I wanted to know at which biaxial strain in the (001) plane the volume per atom of HfTiO4 (F-43m) would come to 26.852 Å³, within 0.006 Å³. This was worked out with PET-MAD-S 1.6 calculations in UPET. Because runs were possible at -0.5, 0, +0.5 and +1 % only, the search was restricted to this set of settings.

At 0 %, the first calculation gave 26.899 Å³.

At this point the value was too high. From physics, stretching a crystal usually gives it more volume. Following this, −0.5 % was run next and gave 26.852 Å³.

This was close enough to 26.852 Å³: −0.5 % gave 26.852 Å³, and the search was finished after two runs.